This search looked among 14 crystals of space group I4/mcm for one with a formation energy of -2.4958 eV/atom, within 0.1000 eV/atom. Candidates were calculated one after another using SevenNet-l3i5 in SevenNet. For each candidate, the volume per atom from earlier calculations is given here.

```
candidate  volume per atom (Å³)
ScAlO3                      9.6
W2B                        12.5
Th2Ag                      28.3
FePb2                      22.3
TlS                        27.8
LaLuO3                     14.6
InRuSn4                    23.8
Ba3GeO5                    18.1
Th2Al                      28.2
Cr2B                        9.4
AlBiO3                     11.0
HfPbO3                     14.2
Mo2B                       12.3
Hf2Ni                      17.9
```

For crystals of space group I4/mcm, earlier results indicated that the formation energy is mostly higher where the volume per atom is larger. This was used to pick candidates.

TlS was taken as the first candidate. Its formation energy was -0.2209 eV/atom. Being too high, this pointed to a crystal with a smaller volume per atom. The choice was LaLuO3, with 14.6 Å³, and it gave -3.4587 eV/atom. The straight line through the two latest results met the target at a volume per atom of about 18.5 Å³, and Ba3GeO5, at 18.1 Å³, was the nearest candidate left. It gave -2.4792 eV/atom. The search ended here, since this crystal was the one being looked for.